Which pressure gives Ti2HgN2 (P4mm) the lattice parameter c I wanted

The question is at which pressure the lattice parameter c of Ti2HgN2 (P4mm) reaches 4.91 Å, within 0.02 Å. I answered it with PBEsol calculations in VASP. Runs are only possible at 0, 5, 10 and 15 GPa, so I'll stick to those.

At 0 GPa the first calculation gives 5.30 Å.

So far the value is too high. We know that pressure usually shortens the lattice parameters, so the next setting I tried was 5 GPa. It gave 5.13 Å.

A linear estimate from the last two runs gives roughly 11.5 GPa, so the next run was at 10 GPa, the closest I can do, with 5.01 Å.

Linearly, the last two runs point to about 14.2 GPa. I used 15 GPa, the nearest available setting, which comes out at 4.91 Å.

Since this is within the tolerance, I ended the search here.